The task is to set the strain along [1-100] under uniaxial stress so that the volume per atom of GeSn2Te3 (P-3m1) is 28.721 Å³, give or take 0.020 Å³. We use LDA calculations in VASP 6.6.1. The runs are limited to -1.2, 0, +1.2 and +2.4 %.

We begin with a run at 0 %. It gives 28.627 Å³. The value so far is too low. We know that stretching a crystal usually gives it more volume. So the next run used +2.4 %. It gave 28.834 Å³. We draw a straight line through the last two results. It meets the target at about +1.1 %. So we run at +1.2 %, the closest available setting, and get 28.731 Å³. So the target of 28.721 Å³ is met within the tolerance. It took three runs.